This entry records a search for the pressure at which Ta2Pb2O7 (Fd-3m) attains a density of 9.686 g/cm³ to within 0.030 g/cm³, using MACE-MPA-0 in MACE. Calculations for this entry are available only at 0, 3, 6 and 12 GPa.

The opening run is made at 12 GPa and comes out at 9.951 g/cm³. So far the result is too high. It is known that pressure raises the density, so 3 GPa is the natural next step, and it gives 9.519 g/cm³.

A linear estimate from the last two results puts the target near 6.5 GPa, so the next run is at 6 GPa, the closest setting available, and gives 9.670 g/cm³. The value is close enough to the target of 9.686 g/cm³, which ends the search after three runs.